### Volume per atom of HfGeSe4 (I4_1/a) as a function of strain along [100] under uniaxial stress

The question is which strain along [100] under uniaxial stress brings the volume per atom of HfGeSe4 (I4_1/a) to 22.980 Å³, within 0.010 Å³. It is answered by PBEsol calculations carried out with CP2K. Runs are available at -1.2, 0, +1.2 and +2.4 % and at no intermediate or further settings.

At 0 %, the first calculation gives 22.794 Å³.

The result so far is too low. Since stretching a crystal usually gives it more volume, the next run used +2.4 %, which gave 22.977 Å³. The result is within the tolerance, which ends the search. In total, two runs were needed.